The task: find the pressure at which LiBr (rock salt) has a Young's modulus of 112.0 GPa, within 3.0 GPa. We use PBE in Quantum ESPRESSO for each run. Only a fixed set of settings can be run: 0, 5, 10 and 15 GPa.

The first try is at 0 GPa, and it gives 40.1 GPa. Since the first setting was at the end of the list and gave a value that is too low, the remaining settings all lie on one side. We take 5 GPa. The result is 66.8 GPa. Using a straight line through the last two runs, we expect the target near 13.5 GPa. The closest setting is 15 GPa, and it gives 109.9 GPa. The search ends here, after three runs, since this result meets the target within the tolerance.